Finding the biaxial strain in the (0001) plane that gives LaYCl6 (P-6) a target density

The goal is a density of 3.44 g/cm³, within 0.01 g/cm³, for LaYCl6 (P-6), and the setting we vary is the biaxial strain in the (0001) plane. All runs use PBE in SIESTA 5.4.2. Only the settings 0, +1, +2 and +3 % are available for runs, so the search is limited to these.

At 0 %, the first calculation yields 3.55 g/cm³. Our current value is too high. Physics points the way here: stretching a crystal usually lowers its density. Following that, we moved to +1 % and obtained 3.52 g/cm³.

Fitting a straight line through the two most recent results gives about +3.7 %, and the nearest setting, +3 %, yields 3.45 g/cm³. That meets the target: at +3 % the value is 3.45 g/cm³, after three runs in total.